At which biaxial strain in the (11-20) plane does Ti2Ta3V2C7 (R-3m) reach a strain normal to the plane of 0.487 %, within 0.090 %? We answer that by running PET-MAD-S 1.6 calculations in UPET. The runs are limited to -1.5, -0.75, +0.75 and +1.5 %, with nothing in between.

We start at +0.75 % and get -0.423 %.

We know that a crystal that is stretched in a plane usually gets thinner across it. With the current value too low, the sensible next step is -1.5 %, and that gives 0.987 %.

From a straight line through the last two runs, the target should be around -0.70 %. We run at -0.75 %, the nearest available setting, and get 0.497 %.

That's within the tolerance of the target, so we can stop here.

Here is the whole sequence of runs, first to last.

| strain (%) | normal strain (%) |
|---|---|
| 0.75 | -0.423 |
| -1.5 | 0.987 |
| -0.75 | 0.497 |